## Searching crystals that contain tantalum for a target minimum direct gap

Which of 8 crystals that contain tantalum has a minimum direct gap of 3.6 eV, within 0.1 eV? We calculate the minimum direct gap with BLYP in SIESTA, one candidate after another. Before these calculations, the crystal structures are relaxed with r2SCAN. For all candidates, the mean atomic mass is known in advance, as the following table shows.

| candidate | mean atomic mass (u) |
|---|---|
| TaInO4 (P2/c) | 60 |
| Ba2TaGaO6 (Fm-3m) | 62 |
| Ba2TaBiO6 (Fm-3m) | 76 |
| Ta2O5 (Cmmm) | 63 |
| Na2TaNbO6 (Fm-3m) | 42 |
| TaVO5 (Pnma) | 45 |
| Ba2TaAlO6 (Fm-3m) | 58 |
| TaZn2N3 (Cmc2_1) | 59 |

Among crystals that contain tantalum, a higher mean atomic mass mostly goes with a larger minimum direct gap, according to earlier results. The search uses this to pick the next candidate. The search starts at TaInO4, whose minimum direct gap is 3.8 eV. The value exceeds the target, so we move to Ba2TaAlO6, whose mean atomic mass of 58 u is lower. It gives 3.6 eV. The result matches the target within the tolerance, which identifies this crystal as the one sought.